**Zn3TeS2 (I-4m2): band gap against biaxial strain in the (001) plane**

Runs with PW91 in Quantum ESPRESSO are used to find the biaxial strain in the (001) plane at which Zn3TeS2 (I-4m2) reaches a band gap of 0.81 eV. A deviation of up to 0.02 eV is accepted. The geometries used here were relaxed with PBE first. We can run at -4.5, -3, -1.5 and 0 %. No other settings are possible.

A run at 0 % comes first. It gives 1.03 eV. The first run at an extreme setting gave a value that was too high. This leaves settings on one side only. We therefore try -1.5 %. The result is 0.94 eV. A straight line through the two latest points suggests -3.7 %. Running at -3 %, as close as the settings allow, gives 0.81 eV. This result meets the target. The search stops after three runs.